Calculations with PBEsol in FLEUR MaX-R8.1 are used to find the biaxial strain in its plane at which the minimum direct gap of BiSbTe3 (single layer) equals 0.96 eV to within 0.01 eV. Only 0, +0.75, +1.5 and +3 % are available as settings for the runs.

Run 1 at 0 %: 1.01 eV. With +1.5 %, the next run gives 0.96 eV. This follows from the first run, which used the outermost setting and returned a value that was too high, so only one side of the range was left to search. The search ends here, since the result is close enough to the target. Total: two runs.